# The pressure that brings MnSe (NiAs type) to the wanted volume per atom

You want to know what pressure brings the volume per atom of MnSe (NiAs type) to 13.27 Å³, give or take 0.20 Å³. I find out with PBEsol in Quantum ESPRESSO 7.5. I can run the calculations at 0, 4, 8 and 16 GPa and at no other settings.

The first run, at 0 GPa, gives 17.56 Å³. At this point the result is too high, and pressure lowers the volume per atom. That points to 4 GPa, and the run there gives 16.11 Å³.

A straight line through the last two runs reaches the target at about 11.8 GPa. The nearest setting available is 8 GPa, and it gives 15.11 Å³. Drawing a straight line through the last two results, I expect the target near 15.4 GPa. I run the nearest available setting, 16 GPa, and get 13.36 Å³. This meets the target 13.27 Å³ within the tolerance, so no further runs are needed.